## A target effective hole mass among crystals of space group Amm2

Among 12 crystals of space group Amm2, we look for one with an effective hole mass of 0.31 mₑ ± 0.05 mₑ. Candidates are calculated one by one with PBE in SIESTA. The crystal structures were relaxed beforehand with r2SCAN.

Table: band gap for each candidate, from earlier calculations.

```
candidate    band gap (eV)
ScTaSn2O6            2.295
NaLaZr2O6            3.336
ScTaGe2O6            2.931
KLaHf2O6             3.487
CsScHf2O6            3.397
Sc6Al3InN10          0.351
RbScHf2O6            3.379
KHf2BiO6             3.495
Ba2ScTaO6            1.472
Hf2SnPbO6            2.300
ScTaPb2O6            2.855
NaScHf2O6            3.249
```

For crystals of space group Amm2, a larger band gap has mostly gone with a larger effective hole mass in earlier results, and the choice follows this. Starting with NaScHf2O6, the calculation gives 1.76 mₑ. Too high, so next a crystal with a smaller band gap: Ba2ScTaO6, at 1.472 eV. It gives 1.65 mₑ. The result is above the target. A smaller band gap is needed, so Sc6Al3InN10 (0.351 eV) comes next and gives 0.33 mₑ. That is the crystal we were looking for, found after three runs.